## Screening crystals of space group P2/m for a target formation energy

We searched among 12 crystals of space group P2/m for one with a formation energy of -1.75 eV/atom, within 0.07 eV/atom, calculating the formation energy with r2SCAN in VASP for one candidate at a time. The table below lists the mean nearest-neighbour distance of each candidate, as known from earlier calculations.

<table>
<tr><th>candidate</th><th>mean nearest-neighbour distance (Å)</th></tr>
<tr><td>MnNiPdPt</td><td>2.6583</td></tr>
<tr><td>TiTa7</td><td>2.8498</td></tr>
<tr><td>Ti4Si3Ge</td><td>2.6144</td></tr>
<tr><td>Zr2TiMoN4</td><td>2.1875</td></tr>
<tr><td>Mg4GeSnO8</td><td>1.9770</td></tr>
<tr><td>HfWTe2Se2</td><td>2.6549</td></tr>
<tr><td>In3SbAs2</td><td>2.8629</td></tr>
<tr><td>HfGe4SnO8</td><td>1.9886</td></tr>
<tr><td>Sc3AlN4</td><td>2.1660</td></tr>
<tr><td>MgZn4CdO6</td><td>2.1364</td></tr>
<tr><td>YSc4InN6</td><td>2.2746</td></tr>
<tr><td>Al2RhRu</td><td>2.5551</td></tr>
</table>

Since earlier results for crystals of space group P2/m show that a higher formation energy is mostly found where the mean nearest-neighbour distance is larger, the search was directed accordingly.

The search started with In3SbAs2, whose formation energy comes out as -0.10 eV/atom.

This is above the target, so we turned to a crystal with a smaller mean nearest-neighbour distance, namely Zr2TiMoN4 (2.1875 Å), which gives -1.55 eV/atom.

A straight line through the last two results puts the target at a mean nearest-neighbour distance of about 2.0943 Å. Of those left, MgZn4CdO6 comes nearest (2.1364 Å), and it gives -1.71 eV/atom.

This result, -1.71 eV/atom for MgZn4CdO6, meets the target of -1.75 eV/atom after three runs.